Screening of crystals of three elements for a given Debye temperature

Target: Debye temperature of 305 K (tolerance 10 K). Candidates: 10 crystals of three elements. Method: MACE-MPA-0, MACE, one candidate per run.

Earlier calculations give the following volume per atom for each candidate.

| candidate | structure | volume per atom (Å³) |
|---|---|---|
| GaBiO3 | C2/m | 14.96 |
| ZrMoSi4 | P2 | 14.98 |
| VMn2Tl | Heusler | 15.26 |
| Co5CuAg6 | P3m1 | 14.81 |
| Al4GaSb5 | R3m | 29.89 |
| Ni2SnBi | P-6m2 | 18.77 |
| Th3HfPd12 | P-3m1 | 18.06 |
| Y4InN5 | R-3m | 14.47 |
| Cr6CdGe | Pm-3 | 12.88 |
| TiMnGa2 | Pmmm | 14.77 |

For crystals of three elements, earlier results indicate that the Debye temperature is mostly lower where the volume per atom is larger. Candidates are selected accordingly. The search starts with Y4InN5, which gives 539 K. The value is too high. Ni2SnBi, whose volume per atom is larger at 18.77 Å³, is calculated next and gives 259 K. Linear estimate from the last two results: volume per atom ≈ 18.06 Å³. Nearest remaining candidate: Th3HfPd12 (18.06 Å³), result 281 K. This is too low, so a crystal with a smaller volume per atom is next: VMn2Tl, with 15.26 Å³. It gives 303 K. The result matches 305 K, so this crystal is the one sought. The search ends after four runs.